The mean nearest-neighbour distance of Al3Ga3AsP5 (P1) as a function of shear strain between [100] and [001]

To determine the shear strain between [100] and [001] that gives Al3Ga3AsP5 (P1) a mean nearest-neighbour distance of 2.3815 Å (within 0.0007 Å), I performed calculations with PBE in VASP 6.6.1. The available data are limited to the settings 0, +1.5, +3 and +4.5 %.

A first calculation at 0 % yields 2.3887 Å. I began at one end of the range of settings, and the result there was too high. All remaining candidates lie on the opposite side, so the second run uses +1.5 %. It gives 2.3868 Å.

Drawing a straight line through the two most recent points, I expect the target at about +5.7 %. The nearest setting I can use is +4.5 %, giving 2.3750 Å. A linear estimate from the last two results places the target near +2.8 %. I therefore ran at +3 %, the closest setting available, which gives 2.3814 Å. The result falls within the tolerance, and four runs were enough to reach it.